A search over biaxial strain in the (0001) plane for a chosen strain normal to the plane of MgZnO2 (P3m1)

This search concerned the biaxial strain in the (0001) plane needed for MgZnO2 (P3m1) to reach a strain normal to the plane of −0.724 %, within 0.200 %. The strain normal to the plane was calculated with MACE-MPA-0, using MACE. The calculations were restricted to the settings -1.5, -0.75, +0.75 and +1.5 %, and no other values were accessible.

The first run, at −1.5 %, gave 1.506 %.

At this stage the result was too high. It is known that a crystal that is stretched in a plane usually gets thinner across it, so the search moved to +0.75 %. There the value was −0.796 %.

This met the target within the tolerance, which concluded the search.

Between the runs, an interpolation gave about +0.680 % as the setting for exactly −0.724 %.